Our aim is to find the biaxial strain in the (0001) plane at which Ge3Bi2Te6 (R3m) has a strain normal to the plane of -1.625 %, within 0.200 %. To this end we carry out a series of rev-vdW-DF2 calculations in VASP 6.6.1. In answering this, we are restricted to the settings at which a run can be made, namely -1.6, -0.8, +0.8 and +1.6 %.

We begin at +0.8 %, where the calculation yields -0.790 %. To correct a value that is too high, we use the fact that a crystal that is stretched in a plane usually gets thinner across it. It points to +1.6 % as the next setting, for which we find -1.586 %. Since this is within the tolerance of the target, the search ends at this point.